## Formation energy of ZnBe2CdTe4 (Cm) as a function of share of Te replaced by Se

For ZnBe2CdTe4 (Cm), the share of Te replaced by Se is sought at which the formation energy equals -0.47 eV/atom within 0.01 eV/atom. All runs use PET-OMat-S in UPET 0.3.1. Calculations are available only at the following settings: 0, 25, 50, 75 and 100 %.

The first run, at 0 %, gives -0.39 eV/atom. Too high a value at the very first setting, which lies at one end of the range, leaves settings on one side only. Of these, 50 % is tried next and gives -0.52 eV/atom. Drawing a straight line through the two latest results puts the target near 31 %. At 25 %, the nearest setting, the result is -0.47 eV/atom. That result meets the target of -0.47 eV/atom within the tolerance, so no further runs are needed.